At which share of Ge replaced by Si does the transverse speed of sound of LiAlGe (half-Heusler) come to 3.896 km/s, within 0.060 km/s? Calculations with PBEsol in Quantum ESPRESSO answer this. Runs are possible at 0, 25, 50, 75 and 100 % and at no other setting.

The first run, at 25 %, gives 4.131 km/s. The value is too high, and a single run does not indicate the direction. A second run at 50 % therefore follows, and it gives 4.408 km/s.

The straight line through the last two points crosses the target at about 4 %. Running at 0 %, the closest available setting, gives 3.890 km/s. That is within the accepted range of the target, so the search finishes here.